The question here is at which biaxial strain in the (10-10) plane the density of Si3Ge4Sn (R3m) reaches 4.64 g/cm³, within 0.01 g/cm³. Calculations with LDA in VASP are used to answer it. Runs are possible at -3.6, -2.4, -1.2 and 0 % and at no other setting.

At 0 %, the first calculation gives 4.56 g/cm³. So far the result is too low. It is known that stretching a crystal usually lowers its density, and this points to -1.2 % as the next setting. That run gives 4.64 g/cm³. That result is close enough to 4.64 g/cm³, and the search stops.